Using UPET with PET-OMAD-S, we determined which share of Cs replaced by K brings the volume per atom of Cs2PdCl4 (P4/mmm) to 28.5 Å³, allowing a deviation of 0.4 Å³. Runs are available at 0, 25, 50, 75 and 100 % and at no other settings.

A calculation at 25 % gives a value of 34.2 Å³. Since the first value is above the target and its dependence on the setting is not yet known, a second run at 0 % was made. The result is 35.9 Å³. The last step went in the wrong direction, so the next run was made on the other side, at 75 %. It gives 30.5 Å³. The change is in the correct direction but too small. A run at 100 %, further along, gives 28.5 Å³. This lies within the tolerance, and the search ends here.